### Finding the biaxial strain in the (0001) plane that gives AlAsO4 (P3_121) the wanted minimum direct gap

At which biaxial strain in the (0001) plane does the minimum direct gap of AlAsO4 (P3_121) reach 3.994 eV, within 0.009 eV? I answer this question with PBEsol calculations in Quantum ESPRESSO. I can only run the calculation at the following settings: 0, +1.5, +3 and +4.5 %.

A run at 0 % comes first, and it yields 4.101 eV.
At the extreme setting I started from, the result was too high. With just one direction left open, +3 % is next, and it gives 4.022 eV.
From the last two runs, a straight line suggests about +4.1 %. I take +4.5 %, the nearest available setting, which gives 3.975 eV.
No setting meets the tolerance. The target of 3.994 eV lies between the results for +3 % and +4.5 %, which are neighbours, but neither is close enough. The closest is +4.5 %, with 3.975 eV. A straight line between the two results reaches the target at about +3.9 %.